This search goes through 15 films that contain mercury looking for a band gap of 0.93 eV within 0.07 eV. The band gap of each candidate comes from a separate PBEsol calculation in VASP 6.6.1. The table below lists the mean nearest-neighbour distance of each candidate, taken from earlier calculations.

| candidate | crystal structure | film | mean nearest-neighbour distance (Å) |
|---|---|---|---|
| In2Hg(100) | – | 9 Å, Hg at the surface | 3.14 |
| Cd3Hg2Ge5N10(11-20) | – | 8 Å, Hg at the surface | 1.91 |
| KHg2(110) | – | 9 Å, Hg at the surface | 3.15 |
| LiHg(110) | CsCl type | 6.9 Å | 2.80 |
| CdHgSeS(11-20) | P3m1 | 8.5 Å | 2.52 |
| ZnCdHgTe3(010) | Imm2 | 4.5 Å | 2.66 |
| ZnHg4Te5(11-20) | R3m | 6.8 Å | 2.72 |
| MgCdHgTe3(010) | Imm2 | 6.9 Å | 2.77 |
| HgS(11-20) | wurtzite | 4.2 Å | 2.43 |
| RbHgSe(001) | – | 7 Å, Rb at the surface | 2.94 |
| Hg2TeSe(110) | – | 9 Å, Te at the surface | 2.64 |
| HgTe(110) | zinc blende | 9.2 Å | 2.76 |
| ZnHgSeS(11-20) | P3m1 | 4.1 Å | 2.33 |
| MgZnHgS3(11-20) | P3m1 | 7.9 Å | 2.36 |
| HgCdTe2(110) | Pmc2_1 | 11.9 Å | 2.77 |

Earlier results for films that contain mercury show that those with a larger mean nearest-neighbour distance mostly have a smaller band gap. This guides which candidate to try next.

The first candidate is ZnCdHgTe3(010), and its band gap comes out at 1.56 eV. The result is above the target. Next is LiHg(110), whose mean nearest-neighbour distance is larger at 2.80 Å, and it comes out at 0.00 eV. Going by a straight line through the last two points, the target should sit at a mean nearest-neighbour distance of about 2.72 Å. The best match still available is ZnHg4Te5(11-20), with 2.72 Å. Its result is 0.89 eV. This is the crystal we were looking for, and the search ends here.